## BaSn2PbO6 (Amm2): locating the biaxial strain in the (001) plane that yields a chosen density

The aim is to find the biaxial strain in the (001) plane that brings the density of BaSn2PbO6 (Amm2) to 8.11 g/cm³, within a tolerance of 0.02 g/cm³. The calculations are carried out with rev-vdW-DF2 in VASP 6.6.1. Calculations could be carried out only at the following settings: -1.6, -0.8, 0, +0.8 and +1.6 %.

At +0.8 %, the result was 7.84 g/cm³. Given that stretching a crystal usually lowers its density, a value that is too low indicates on which side the next setting should lie. Accordingly, 0 % was chosen and gave 7.93 g/cm³. A linear estimate from the last two results places the target near -1.60 %. The run at -1.6 %, the closest setting available, gave 8.10 g/cm³. This meets the target of 8.11 g/cm³: at -1.6 %, the result is 8.10 g/cm³. The search took three runs.